### Screening crystals that contain yttrium by maximum zone-centre phonon frequency without LO shift

Which of 11 crystals that contain yttrium has a maximum zone-centre phonon frequency without LO shift of 374.55 cm⁻¹, within 20.00 cm⁻¹? Candidates are calculated one at a time with PET-OMat-S using UPET 0.3.1.

Previously calculated values of the bulk modulus are shown below. Each row is one candidate.

| candidate | bulk modulus (GPa) |
|---|---|
| ErYInCd (F-43m) | 57.1 |
| Y2Fe3Ru3Si4 (P2/m) | 154.6 |
| Y2InN3 (I4/mmm) | 147.1 |
| Y2Ga8Cu (P4/mmm) | 65.4 |
| Y2Ni2BiSb (R3m) | 83.0 |
| YScAlN3 (C2/m) | 177.2 |
| RbYMo2O6 (P4/mmm) | 155.2 |
| Y2Ni2Ge (Immm) | 92.9 |
| Li2YB2C (I4/mmm) | 80.3 |
| YTi2Si2 (P-3m1) | 79.2 |
| YSc2N3 (Immm) | 174.4 |

Candidates are chosen with one trend in mind. In earlier results for crystals that contain yttrium, those with a higher bulk modulus mostly show a higher maximum zone-centre phonon frequency without LO shift.

For Li2YB2C, the first candidate, the maximum zone-centre phonon frequency without LO shift is 1373.16 cm⁻¹. The value is too high. The next crystal, ErYInCd, has a lower bulk modulus of 57.1 GPa. The result is 132.75 cm⁻¹. From a straight line through the last two results, the bulk modulus should be about 61.6 GPa. Y2Ga8Cu, with 65.4 GPa, is the nearest one left. It gives 210.07 cm⁻¹. This lies below the target. Next is YTi2Si2, whose bulk modulus is higher, at 79.2 GPa. Its result is 335.76 cm⁻¹. Result: none found. The bulk modulus sought lies between 79.2 GPa and 80.3 GPa, judging by the search rule and the data gathered. Every candidate inside that window has already been tried. The best result belongs to YTi2Si2, at 335.76 cm⁻¹.